We searched 12 crystals that contain cobalt for a crystal whose Drude plasma energy equals 2.442 eV to within 0.080 eV, calculating one candidate at a time with PBE in VASP 6.6.1. Previously calculated values of the Fermi velocity for the candidates are summarised below.

| candidate | mean Fermi velocity (×10⁵ m/s) |
|---|---|
| FeCo2Pd (P4mm) | 3.35 |
| TiCoNiAg (P4mm) | 2.58 |
| Co2AgIr (P4/mmm) | 3.19 |
| TaNbCo2 (P4/mmm) | 3.14 |
| TaAlCoCu (P4mm) | 3.50 |
| CoNi2Pd (P-6m2) | 2.66 |
| Al2CoNi (R3m) | 2.20 |
| Co3Rh (P-6m2) | 3.18 |
| CoRu2 (CdI2 type) | 3.73 |
| Al3Co (R-3m) | 5.20 |
| AlCoAgPt (P4mm) | 2.75 |
| CoSi2 (fluorite) | 7.45 |

Among crystals that contain cobalt, earlier results showed that the Drude plasma energy was mostly higher where the Fermi velocity was higher, and candidates were chosen accordingly.

The search began with Co2AgIr, which gave 6.115 eV. As the last result was too high, the search moved to a lower Fermi velocity and took TiCoNiAg (2.58 ×10⁵ m/s), giving 2.488 eV. This matched the target of 2.442 eV within the tolerance, so this crystal was the one being looked for.